Using PBE0 as run in the unnamed plane-wave code, calculations are performed for GaS (single layer) at several values of the biaxial strain in its plane until its electron affinity lies within 0.030 eV of 4.024 eV. The crystal structures were not relaxed with the method used for the properties but, in a preceding step, with PBE. It should be kept in mind that the runs are restricted to the settings 0, +1.2, +2.4 and +3.6 %.

As a starting point, a run at 0 % yields 3.334 eV.

With the first run at an extreme setting and its value too low, all remaining choices lay on one side. Of these, +1.2 % was taken next. Its result was 3.570 eV.

A linear estimate from the last two points puts the target at roughly +3.5 %. The next run is therefore made at +3.6 %, the nearest available setting, and gives 4.034 eV.

The value now agrees with the target of 4.024 eV within the tolerance, and the search is complete after three runs.